# Search among crystals that contain titanium for a specified shear modulus

Calculations with WC in SIESTA 5.4.2 were performed for one candidate at a time, in order to identify among 10 crystals that contain titanium one whose shear modulus is 112 GPa, within 3 GPa. For each candidate, the formation energy is known from previous calculations and is shown in the table below.

<table>
<tr><th>candidate</th><th>structure</th><th>formation energy (eV/atom)</th></tr>
<tr><td>BaTi2SnO6</td><td>Amm2</td><td>-2.8862</td></tr>
<tr><td>BaTiO3</td><td>cubic perovskite</td><td>-3.3862</td></tr>
<tr><td>TiCuO2</td><td>R-3m</td><td>-2.0800</td></tr>
<tr><td>Ti2CdPb</td><td>Pmmm</td><td>0.0080</td></tr>
<tr><td>Sr2TiPbO6</td><td>Fm-3m</td><td>-2.6133</td></tr>
<tr><td>Ti3NbN4</td><td>Pm-3m</td><td>-1.9568</td></tr>
<tr><td>BaSrTiSnO6</td><td>F-43m</td><td>-2.8611</td></tr>
<tr><td>Ti2N2O</td><td>I4/mmm</td><td>-2.2228</td></tr>
<tr><td>TiZn3</td><td>Cu3Au type</td><td>-0.2029</td></tr>
<tr><td>TiCu3</td><td>Fm-3m</td><td>-0.0840</td></tr>
</table>

Earlier results for crystals that contain titanium show that those with a higher formation energy mostly have a lower shear modulus. This relation was used to guide the choice of candidates.

First, Ti2N2O was calculated, yielding a shear modulus of 42 GPa. As the value fell short of the target, BaTiO3, whose formation energy is lower at -3.3862 eV/atom, was calculated next and gave 116 GPa. This result is too high, so a candidate with a higher formation energy was taken next: BaTi2SnO6, with a formation energy of -2.8862 eV/atom. It gave 60 GPa. The search was concluded without a match. On the basis of the results obtained and the rule by which the search was guided, the sought crystal would be expected to have a formation energy between -3.3862 eV/atom and -2.8862 eV/atom, but none of the remaining untried candidates falls in that range. The closest value found was that of BaTiO3, at 116 GPa.